# Finding the share of Cl replaced by Se that gives SrCl2 (fluorite) a target maximum gap near the Fermi level

Target: a maximum gap near the Fermi level of 3.32 eV for SrCl2 (fluorite), within 0.10 eV. Setting varied: share of Cl replaced by Se. Each run is calculated with PBE in VASP 6.6.1. The workflow accepts 0, 6.25, 12.5 and 25 % as settings and no others.

The search starts at 12.5 %, where the result is 3.70 eV. The result lies above the target. To find the direction, a second run at 6.25 % is needed, and it gives 4.08 eV. Since the last step led away from the target, the next run goes to the other side, at 25 %, and yields 3.32 eV. That lies within the tolerance, which ends the search.

The table below lists all runs described above, in the order in which they were made.

| share replaced (%) | max. gap near the Fermi level (eV) |
|---|---|
| 12.5 | 3.70 |
| 6.25 | 4.08 |
| 25 | 3.32 |